# Selecting a crystal by volume per atom from a set of crystals of three elements

Consider 13 crystals of three elements. Using WC in SIESTA, we calculate the volume per atom candidate by candidate until one reaches 29.40 Å³ within 0.50 Å³.

Each candidate is listed below together with its mean atomic mass, which is known beforehand.

| candidate | structure | mean atomic mass (u) |
|---|---|---|
| Zn2CdP2 | P-42m | 61.0 |
| LaTaO4 | P2/c | 64.0 |
| Si3Ge5Sn2 | I-4m2 | 68.5 |
| SnSbF | P-6m2 | 86.5 |
| LiIn2Ge2 | I4_1/amd | 76.4 |
| Mn2Fe3Ni | P4/mmm | 56.0 |
| HgCdSe2 | P-4m2 | 117.7 |
| ZrNbB4 | P6/mmm | 37.9 |
| TaWC2 | Pmm2 | 97.2 |
| NiCuSn | P3m1 | 80.3 |
| CaHfO3 | cubic perovskite | 53.3 |
| Nb2GeSe | Imm2 | 84.4 |
| Li2ZrF6 | P-31m | 24.3 |

For crystals of three elements, earlier results indicate that mean atomic mass and volume per atom mostly rise together: those with a higher mean atomic mass tend to have a larger volume per atom. We let this steer the search.

The first candidate is NiCuSn, and its volume per atom comes out as 16.21 Å³. We are below the target and therefore move to a higher mean atomic mass. For HgCdSe2, at 117.7 u, we find 29.27 Å³. This crystal is therefore the one we were looking for.